The aim is to find the pressure at which VW3Si4Ge4 (Imm2) has a lattice parameter c of 7.9838 Å, within 0.0050 Å. Method: PBE in GPAW 26.7.0. Calculations can be done at 0, 2.5, 5 and 7.5 GPa and at no other setting.

A run at 0 GPa yields 8.0783 Å. 5 GPa comes next, because pressure usually shortens the lattice parameters and the value so far is too high. It gives 8.0155 Å. A straight line through the last two runs reaches the target at about 7.5 GPa. The nearest available setting is 7.5 GPa, which gives 7.9870 Å. Close enough to the target. Search finished after three runs.